**Biaxial strain in the (0001) plane as a control on the density of states near the Fermi level of VSn2S6 (P-3m1)**

The task is to find the biaxial strain in the (0001) plane at which VSn2S6 (P-3m1) has a density of states near the Fermi level of 0.25 states/eV per atom, to within 0.01 states/eV per atom. The calculations use PBE+D3(BJ) in the unnamed plane-wave code. The choice of settings is limited to -1, 0, +1 and +2 %.

We start at 0 % and obtain 0.29 states/eV per atom. The result exceeds the target. A second run at −1 % is needed to see the trend, and it yields 0.24 states/eV per atom. This falls within the tolerance. The search is complete after two runs.